# Finding the share of Ti replaced by Zr at which TiNiSn (half-Heusler) has a desired Poisson's ratio

The aim was to find the share of Ti replaced by Zr at which TiNiSn (half-Heusler) attained a Poisson's ratio of 0.264 within 0.001. Calculations were performed with PBEsol in VASP 6.6.1. Only the settings 0, 25, 50, 75 and 100 % were available for the calculations.

At 0 %, the initial run resulted in 0.272.

An extreme setting was used first, and its result was too high. This left settings on one side only. Of these, 50 % was calculated next, with a result of 0.264.

The target of 0.264 was thus met within the tolerance, and no further runs were made.